This entry searches 13 crystals that contain lanthanum for a maximum zone-centre phonon frequency without LO shift of 816 cm⁻¹, allowing a deviation of 30 cm⁻¹. Each candidate is calculated separately with PBEsol in the unnamed code.

For each of the candidates, the volume per atom is already known from previous calculations and is shown below.

```
candidate,structure,volume per atom (Å³)
Li2La2Si3O10,I4/mmm,10.27
La2TiPbO6,R-3,14.73
KLaTiO4,P4/nmm,13.95
ThLa,CsCl type,31.81
Na2La2Si3O10,I4/mmm,10.69
LaMg,CsCl type,29.80
LaLuSc2O6,R3,12.83
LaNbO4,C2/m,16.52
LaYAl2O6,P-3m1,12.50
La5As4P,Immm,28.15
LaYSc2O6,P4/mmm,12.75
La2MnCdO6,R-3,12.68
LaPt2,cubic Laves,19.38
```

The selection is guided by a trend found earlier for crystals that contain lanthanum: those with a larger volume per atom tend to have a lower maximum zone-centre phonon frequency without LO shift. Starting with Li2La2Si3O10, one obtains a maximum zone-centre phonon frequency without LO shift of 1070 cm⁻¹. Since the value is too high, La2TiPbO6 is calculated next, its volume per atom (14.73 Å³) being larger. The result is 642 cm⁻¹. A straight line through the last two results places the target at a volume per atom of about 12.92 Å³. Of the remaining candidates, LaLuSc2O6 comes nearest (12.83 Å³), and it gives 655 cm⁻¹. This is too low, so a crystal with a smaller volume per atom is taken next: Na2La2Si3O10, whose volume per atom is 10.69 Å³. It gives 1046 cm⁻¹. According to a linear estimate, a volume per atom of approximately 11.95 Å³ should meet the target. The nearest of the remaining crystals is LaYAl2O6, whose volume per atom is 12.50 Å³, and the calculation gives 874 cm⁻¹. The last two results, joined by a straight line, suggest a volume per atom of about 13.11 Å³. Among the candidates not yet calculated, LaYSc2O6 (12.75 Å³) is closest. It gives 796 cm⁻¹. The search thus ends with this crystal, whose value matches the target of 816 cm⁻¹ within the tolerance.